# Adjusting pressure to reach a chosen volume per atom in Si3N4 (P6_3/m)

The question is at which pressure the volume per atom of Si3N4 (P6_3/m) comes to 9.878 Å³, within 0.040 Å³. The runs use MACE-MPA-0 in MACE. Runs are possible only at 0, 5, 10 and 20 GPa.

The search starts at 0 GPa. The result is 10.582 Å³. Result so far: too high. From physics, pressure lowers the volume per atom. The search therefore continues with 5 GPa, which gives 10.374 Å³. The last two runs define a straight line. It meets the target near 16.9 GPa. The closest setting is 20 GPa, which gives 9.855 Å³. The result is close enough to the target. No further run is needed.